**Screening of crystals that contain sulfur for a prescribed density of states near the Fermi level**

Among 8 crystals that contain sulfur, a crystal with a density of states near the Fermi level of 0.36 states/eV per atom (tolerance 0.03 states/eV per atom) is sought. Each candidate is calculated separately with AM05 in VASP. Atomic positions and cell parameters were taken from a preceding PBEsol relaxation. Each candidate is listed with its mean atomic mass, which does not need to be calculated.

| candidate | mean atomic mass (u) |
|---|---|
| RbLaTi2S6 (P4/mmm) | 51.25 |
| Al3GaS4 (I-42m) | 34.86 |
| Fe4TeSeS2 (P-6m2) | 61.76 |
| Mn2S3 (R-3c) | 41.21 |
| Na6CS (P-6m2) | 22.75 |
| Ba2SrRuS6 (R-3) | 65.57 |
| VCuSeS (Pmm2) | 56.38 |
| Ba2VSiS6 (P-3m1) | 54.60 |

Among crystals that contain sulfur, a higher mean atomic mass has mostly gone with a higher density of states near the Fermi level in earlier results. The next candidate is chosen on this basis.

Starting with RbLaTi2S6, the calculation yields a density of states near the Fermi level of 0.22 states/eV per atom. The value is too low. Ba2VSiS6, with its higher mean atomic mass of 54.60 u, is calculated next and yields 0.38 states/eV per atom. The search is complete: the crystal sought has been identified after two runs.